## Search over pressure for a target volume per atom of TiSe2 (CdI2 type)

The pressure giving a volume per atom of 20.60 Å³ ± 0.10 Å³ for TiSe2 (CdI2 type) is sought. Runs are made with rev-vdW-DF2 in VASP. Calculations can be carried out at 0, 1.5, 3 and 6 GPa and at no other settings.

Starting at 6 GPa, a value of 19.20 Å³ is found. Because pressure lowers the volume per atom, and the value obtained so far is too low, the search was moved to 1.5 GPa. This run gave 20.65 Å³.

This meets the target of 20.60 Å³ within the tolerance. No further runs were made. For exactly 20.60 Å³, interpolation between runs gives about 1.66 GPa.